Among 11 films with (110) faces, we look for an ionisation energy of 4.7 eV, allowing a tolerance of 0.1 eV. The ionisation energy is computed with LAK in VASP 6.6.1, one candidate at a time. Prior to these calculations, the structures were relaxed with PBEsol. The band gap of each candidate is known from earlier calculations and is listed in the following table.

```
candidate,crystal structure,film,band gap (eV)
LiI(110),rock salt,6.3 Å,3.68
Na2PS3(110),C2/m,5.6 Å,3.58
In2SbP(110),–,"8 Å, Sb at the surface",0.79
RbCl(110),CsCl type,8.2 Å,5.03
Si2N2O(110),–,"9 Å, N at the surface",4.31
AlIn2N3(110),–,"11 Å, Al at the surface",0.76
SiGe(110),zinc blende,"15.7 Å, H-capped",1.45
LiH(110),rock salt,14.1 Å,3.82
SiGeO4(110),C222_1,15.0 Å,5.01
SiC(110),zinc blende,"20.0 Å, H-capped",2.36
MgO(110),rock salt,13.4 Å,2.56
```

Earlier results for films with (110) faces show a tendency for the ionisation energy to be higher when the band gap is larger. This is used to guide the selection. The first candidate is MgO(110), with an ionisation energy of 4.9 eV. With the result above the target, we continue with SiC(110), whose band gap is smaller at 2.36 eV. It gives 5.4 eV. The calculation for SiC(110) does not follow the rule of thumb, since the result moves away from the target. Other factors besides the band gap matter, so we continue. With the result above the target, we continue with SiGe(110), whose band gap is smaller at 1.45 eV. It gives 4.7 eV. The result for SiGe(110), 4.7 eV, is within the tolerance, which completes the search after three runs.